Task: find the pressure that gave TiTaNbRu3 (Pmm2) a lattice parameter a of 3.0426 Å, to within 0.0010 Å. The calculations were done with r2SCAN in the unnamed plane-wave code. Only 0, 2, 4 and 8 GPa were open to calculation, so the answer had to be chosen from among these values.

At 0 GPa, the first calculation gave 3.0671 Å. The result so far was too high. Since pressure usually shortens the lattice parameters, the next run used 4 GPa, which gave 3.0547 Å. A straight line through the last two runs reached the target at about 7.9 GPa. The nearest available setting was 8 GPa, which gave 3.0432 Å. This was within the tolerance of the target, and the search ended after three runs.